Our question concerns YScSi2O7 (C2): for which biaxial strain in the (010) plane is its density equal to 3.72 g/cm³, within a tolerance of 0.01 g/cm³? We answer it by calculation, using UPET 0.3.1 with PET-OMAD-S+D3(BJ). Only the settings 0, +1, +2 and +3 % are available for the calculations.

Our starting point is 0 %, which gives 3.83 g/cm³.

The value so far is too high. We know that stretching a crystal usually lowers its density, so the next setting to try is +1 %. It gives 3.79 g/cm³.

The last two runs define a straight line, which crosses the target at approximately +2.7 %. At the nearest available setting, +3 %, we obtain 3.72 g/cm³.

Since this value is close enough to the target of 3.72 g/cm³, the search is complete. It took three runs.